Among 11 films with (010) faces that contain nitrogen, one with a band gap of 0.45 eV, within 0.10 eV, was to be found. Candidates were calculated one at a time with r2SCAN in the unnamed plane-wave code.

Earlier calculations have already provided the mean nearest-neighbour distance of every candidate. These values are listed here:

| candidate | crystal structure | film | mean nearest-neighbour distance (Å) |
|---|---|---|---|
| Sc3Al2In5N10(010) | – | 8 Å, Al at the surface | 2.1080 |
| YInB2N4(010) | Cm | 7.2 Å | 1.6483 |
| Ba2ZnAsN(010) | P2_1/m | 4.1 Å | 2.1822 |
| Nb2WCN2(010) | Amm2 | 8.8 Å | 2.1397 |
| Hf2TiCN2(010) | Imm2 | 9.0 Å | 2.1420 |
| Sc4AlInN6(010) | C2/m | 4.7 Å | 2.1295 |
| SiGeSnN4(010) | P2_1/m | 7.9 Å | 1.7711 |
| Ba6NO3F2(010) | C2/m | 17.6 Å | 2.6502 |
| Si2CN4(010) | P2_1/m | 5.5 Å | 1.4813 |
| YSc3In3Bi2N9(010) | – | 7 Å, Bi at the surface | 2.2707 |
| SrN6(010) | Fddd | 5.7 Å | 1.3730 |

Earlier results for films with (010) faces that contain nitrogen show that those with a larger mean nearest-neighbour distance mostly have a smaller band gap, and this was used to guide the choice of candidates.

1. First, Hf2TiCN2(010) was calculated, with a result of 0.00 eV.
2. Too low, so the search moved to a smaller mean nearest-neighbour distance, choosing Sc4AlInN6(010) at 2.1295 Å. It gave 0.00 eV.
3. To bring the result up, Sc3Al2In5N10(010) was taken next, as its mean nearest-neighbour distance of 2.1080 Å is smaller. It gave 0.00 eV.
4. Too low a result was obtained, and the next candidate, SiGeSnN4(010), was picked for its smaller mean nearest-neighbour distance of 1.7711 Å. Its result is 0.47 eV.

With this value the target of 0.45 eV is reached within the tolerance, and this crystal was taken as the answer after four runs.